Take 13 crystals that contain cadmium. We look for a band gap of 3.128 eV, with a tolerance of 0.100 eV. We calculate one crystal after another with HSE03 in VASP 6.6.1. All structures had already been relaxed with r2SCAN. The values here were calculated on those structures. Before any run, we have the mean atomic mass of each candidate. It is listed below.

| candidate | mean atomic mass (u) |
|---|---|
| Cd4TeSe2S (Cm) | 95.91 |
| CsCdF3 (cubic perovskite) | 60.46 |
| Mg2Cd3O5 (Imm2) | 46.58 |
| Zn4CdSe2S3 (R3m) | 62.81 |
| CdCN2 (R-3m) | 38.11 |
| CdCo2O4 (Pmmn) | 42.04 |
| Cd5Te4Se (I-4m2) | 115.14 |
| CdHgAs4 (P222_1) | 102.11 |
| Cd8Te5Se3 (Pm) | 110.89 |
| Cd4As2Se (P-6m2) | 96.92 |
| CdHg4Te4Se (I-4) | 150.41 |
| Cd4Hg2Se5S (Cm) | 106.48 |
| Mg2ZnCdTe2O2 (Pm) | 64.20 |

We can lean on earlier results for crystals that contain cadmium. In those, the band gap is mostly smaller where the mean atomic mass is higher. So we pick candidates with that in mind.

We start with Cd4TeSe2S. The result is 1.134 eV. The result is too low, so the next mean atomic mass should be lower. Mg2Cd3O5 has 46.58 u. It gives 1.681 eV. We fell short. So we pick CdCN2, which has a lower mean atomic mass of 38.11 u. The result is 3.377 eV. Fit a line through the two latest results. It suggests a mean atomic mass of roughly 39.35 u. Among the rest, CdCo2O4 is closest with 42.04 u. That gives 3.114 eV. That is close enough to the target. This crystal is the one, and it took four runs to find.